Locating a crystal with a given bulk modulus among crystals that contain arsenic

In this exercise, the bulk modulus of 8 crystals that contain arsenic is calculated one candidate at a time, using vdW-DF-cx in SIESTA 5.4.2, until one comes within 0.50 GPa of 66.86 GPa.

For each candidate the volume per atom is known from earlier work, and the values are shown below.

```
candidate      structure  volume per atom (Å³)
GaIn3Sb2As2          R3m                 30.82
Al3SbAs2            P3m1                 25.57
GaAs         zinc blende                 23.61
Ga2SbAs            P-4m2                 26.46
AlGa2As3           I-4m2                 23.63
Al2SbAs            P-4m2                 26.49
Ga4AsN3            P-43m                 14.30
InAs           rock salt                 23.25
```

Earlier results for crystals that contain arsenic show that those with a larger volume per atom mostly have a lower bulk modulus, and we use this to guide the choice.

First, Ga4AsN3 is calculated, giving a bulk modulus of 118.83 GPa. The value lies above the target, and the next choice is therefore Al3SbAs2, with a larger volume per atom of 25.57 Å³. Its result is 62.75 GPa. The last two results, joined by a straight line, point to a volume per atom near 24.74 Å³. We therefore try AlGa2As3 (23.63 Å³), the nearest remaining candidate, and obtain 66.81 GPa. That is within the tolerance, so the search ends here after three runs.